**Finding the strain along [1-100] under uniaxial stress that gives Zr6FeTe2 (P-62m) a chosen density**

The aim is to find the strain along [1-100] under uniaxial stress at which Zr6FeTe2 (P-62m) has a density of 7.68 g/cm³, within 0.01 g/cm³. The runs use PBEsol in Quantum ESPRESSO. The possible settings are -3, -1.5, 0, +1.5 and +3 %. Values between them were not calculated.

The first run, at -3 %, gives 7.82 g/cm³. So far the value was too high. The search moved to 0 % because stretching a crystal usually lowers its density. This run gave 7.73 g/cm³.

By a linear estimate, the target lies at about +1.7 %. The run is made at +1.5 %, the nearest possible setting. It yields 7.68 g/cm³. The result lies within the tolerance. No further runs were needed.

Each run described above is listed below. The rows follow the order of the runs.

```
strain (%)  density (g/cm³)
-3                     7.82
0                      7.73
1.5                    7.68
```